Finding a wanted maximum zone-centre phonon frequency without LO shift among crystals that contain germanium

The aim is to find which of 12 crystals that contain germanium has a maximum zone-centre phonon frequency without LO shift of 805 cm⁻¹, within 30 cm⁻¹. The maximum zone-centre phonon frequency without LO shift is calculated with AM05 in SIESTA, one candidate at a time. For each candidate, the mean nearest-neighbour distance has already been calculated. These values are given in the table that follows.

| candidate | mean nearest-neighbour distance (Å) |
|---|---|
| HfPtGe (half-Heusler) | 2.646 |
| GePb (zinc blende) | 2.765 |
| MgGeN2 (P3m1) | 1.892 |
| GeSnO4 (Cmmm) | 1.949 |
| TaGe2Pb (Pmm2) | 2.655 |
| TiPtGe (half-Heusler) | 2.567 |
| Ge3SeS2 (P-3m1) | 2.720 |
| Si2Ge3Pb (I-4m2) | 2.486 |
| Ge2SeS (R-3m) | 2.734 |
| Si5Ge (I-4m2) | 2.374 |
| CdGeN2 (R-3m) | 1.883 |
| MgGeN2 (R3m) | 1.892 |

Among crystals that contain germanium, a larger mean nearest-neighbour distance has mostly gone with a lower maximum zone-centre phonon frequency without LO shift in earlier results, and the search makes use of this.

For the first candidate, Ge2SeS, the calculated maximum zone-centre phonon frequency without LO shift is 201 cm⁻¹.

Because the last result is too low, the search moves to a crystal with a smaller mean nearest-neighbour distance, namely GeSnO4 (1.949 Å). The result is 753 cm⁻¹.

Since the result is below the target, a crystal with a smaller mean nearest-neighbour distance is chosen next. This is CdGeN2, whose mean nearest-neighbour distance is 1.883 Å, and its result is 869 cm⁻¹.

Since the result is above the target, a crystal with a larger mean nearest-neighbour distance is chosen next. This is MgGeN2 (P3m1), whose mean nearest-neighbour distance is 1.892 Å, and its result is 803 cm⁻¹.

This crystal meets the target of 805 cm⁻¹ within the tolerance, and the search ends after four runs.